## Finding the biaxial strain in the (001) plane that gives Li6Hf2O7 (C2/c) a chosen strain normal to the plane

At which biaxial strain in the (001) plane does the strain normal to the plane of Li6Hf2O7 (C2/c) reach 0.7 %, within 0.1 %? This section answers the question with PET-OMat-S calculations in UPET 0.3.1. Calculations are available at -3, -1.5, +1.5 and +3 % and at no other settings.

We start at +1.5 %. This gives -0.7 %.

To correct a value that is too low, we use the fact that a crystal that is stretched in a plane usually gets thinner across it. This leads to -3 %, and the run gives 1.5 %.

Following a straight line through the last two points, the target should lie near -1.4 %. So the next run is at -1.5 %, the closest setting, and gives 0.7 %.

Since this is close enough to 0.7 %, the search is complete.